# TlBiS2 (R-3m): adjusting pressure to reach a chosen volume per atom

We look for the pressure that gives TlBiS2 (R-3m) a volume per atom of 28.68 Å³, to within 0.10 Å³, using PBE in the unnamed code. We can run the calculations only at -2, -1, 0 and 2.1 GPa.

We begin with 2.1 GPa, which yields 26.59 Å³. The value so far is too low. Since pressure lowers the volume per atom, the next run moves to 0 GPa, which gives 27.86 Å³.

We fit a straight line to the last two runs, which hits the target near −1.4 GPa. The run at −1 GPa, closest to that, gives 28.61 Å³. This is within the tolerance, so the search stops here.